The task is to find, among 14 crystals that contain niobium, one whose elastic constant C11 is 210.5 GPa to within 10.0 GPa. Each candidate is calculated in turn with PET-OMat-S in UPET 0.3.1. We start from known values. The formation energy of each candidate has been calculated before, and the table shows the results.

```json
[
  {"candidate": "NbSi4C5 (I-4m2)", "formation energy (eV/atom)": -0.0651},
  {"candidate": "ZrTiNbN3 (P3m1)", "formation energy (eV/atom)": -1.4931},
  {"candidate": "TiNb4Ru5 (P4/mmm)", "formation energy (eV/atom)": -0.2792},
  {"candidate": "TiNbCoSi2 (I-4m2)", "formation energy (eV/atom)": -0.3844},
  {"candidate": "NbNiSi (half-Heusler)", "formation energy (eV/atom)": -0.3828},
  {"candidate": "NbCu (NiAs type)", "formation energy (eV/atom)": 0.5831},
  {"candidate": "NbMoN2 (P4/mmm)", "formation energy (eV/atom)": -0.5146},
  {"candidate": "NbVWSi6 (I4mm)", "formation energy (eV/atom)": -0.3867},
  {"candidate": "Nb3Cu (Cu3Au type)", "formation energy (eV/atom)": 0.1469},
  {"candidate": "TaNb2C3 (P-3m1)", "formation energy (eV/atom)": -0.5649},
  {"candidate": "NbIr3 (Cu3Au type)", "formation energy (eV/atom)": -0.5894},
  {"candidate": "TaNbCrMoC2 (P3m1)", "formation energy (eV/atom)": -0.2999},
  {"candidate": "NbAl10Mo (P312)", "formation energy (eV/atom)": -0.2292},
  {"candidate": "HfNbAlN3 (P3m1)", "formation energy (eV/atom)": -1.2752}
]
```

Among crystals that contain niobium, a higher formation energy mostly goes with a lower elastic constant C11, according to earlier results. This helps us choose the next candidate.

Starting with NbNiSi, we find an elastic constant C11 of 256.3 GPa. Too high. We therefore choose NbAl10Mo, whose formation energy is higher (-0.2292 eV/atom), and find 211.7 GPa. We have found the crystal we were looking for, which ends the search.